At what thickness of a film with (001) faces does the mean nearest-neighbour distance of Al2O3 (C2/m) reach 1.7536 Å, to within 0.0010 Å? This question is addressed here by calculations with PET-OMAD-S in UPET 0.3.1. The set of settings at which calculations were possible is limited to 5.5, 11, 16.5 and 22 Å.

At 22 Å, the initial run yields 1.7789 Å. A value that is too high at an extreme setting leaves only one direction open. Accordingly, 11 Å was examined next, and it gave 1.7668 Å. Although the previous step brought the value closer to the target, it did not go far enough. The next run is made further on, at 5.5 Å, and yields 1.7530 Å. Since this agrees with the target of 1.7536 Å to within the tolerance, the search concludes after three runs.

A summary of all runs, in the sequence in which they were made, is provided below.

```
thickness (Å),mean nearest-neighbour distance (Å)
22,1.7789
11,1.7668
5.5,1.7530
```